Among 10 crystals of space group Pm, the one with a density of 9.786 g/cm³, within 0.300 g/cm³, is sought. The density is calculated for one candidate at a time, with r2SCAN in VASP.

For each candidate, the mean atomic mass is known in advance. The values are as follows.

<table>
<tr><th>candidate</th><th>mean atomic mass (u)</th></tr>
<tr><td>Ti2PtMoSi4</td><td>62</td></tr>
<tr><td>Pb8Se5S3</td><td>134</td></tr>
<tr><td>SiGeSn2</td><td>85</td></tr>
<tr><td>Si3GeSn2N8</td><td>36</td></tr>
<tr><td>Pt4SiGe3</td><td>128</td></tr>
<tr><td>Al3InAs2P2</td><td>51</td></tr>
<tr><td>ZrHfTaSi</td><td>120</td></tr>
<tr><td>Cu3Ag9Sn4</td><td>102</td></tr>
<tr><td>NaLiH2S2</td><td>16</td></tr>
<tr><td>NiPd3Pt2SiGe2</td><td>105</td></tr>
</table>

For crystals of space group Pm, earlier results indicate that mean atomic mass and density mostly rise together. The candidates are chosen with this in mind.

1. A first calculation is made for Al3InAs2P2. It gives 3.700 g/cm³.
2. This is too low. So a crystal with a higher mean atomic mass is taken next: ZrHfTaSi, with 120 u. It gives 10.359 g/cm³.
3. The target is placed at a mean atomic mass of about 114 u by a straight line. The nearest candidate left is NiPd3Pt2SiGe2, with 105 u. It gives 12.044 g/cm³.
4. Against the rule of thumb, NiPd3Pt2SiGe2 led away from the target. Clearly, the mean atomic mass does not decide everything. Further candidates are tried. Since the result is too high, I moved to SiGeSn2, whose mean atomic mass is lower at 85 u. The result is 5.026 g/cm³.
5. The last two results are joined by a straight line. It meets the target near a mean atomic mass of 99 u. So Cu3Ag9Sn4 is taken, at 102 u, and gives 9.596 g/cm³.

This crystal meets the requirement. The search is finished after five runs.